This search examines 10 crystals of space group I-4 for a formation energy of −2.8815 eV/atom, with a tolerance of 0.1000 eV/atom. Each candidate is calculated individually with r2SCAN+rVV10, using the unnamed plane-wave code. Values of the volume per atom from earlier calculations are listed below for all candidates.

| candidate | volume per atom (Å³) |
|---|---|
| Zn2SiSnP4 | 20.508 |
| SiSnPb2P4 | 24.422 |
| ZrHfSiGeO8 | 10.034 |
| Zr2TiGeO8 | 10.540 |
| Zr2SiGeO8 | 10.108 |
| Sc2TaNbO8 | 10.789 |
| BeCdSn2P4 | 22.311 |
| BaCaWPbO6 | 14.290 |
| Mg2SiGeAs4 | 23.803 |
| Sc2TaBiO8 | 11.239 |

Since earlier results for crystals of space group I-4 show a higher formation energy mostly where the volume per atom is larger, the candidates are chosen with this in view.

Mg2SiGeAs4 is calculated first. Its formation energy is −0.3773 eV/atom.

This is too high, so a crystal with a smaller volume per atom is taken next. The choice is Sc2TaBiO8, with a volume per atom of 11.239 Å³, and it gives −2.8266 eV/atom.

This result matches the target within the tolerance, so the crystal is the one being looked for. The search required two runs.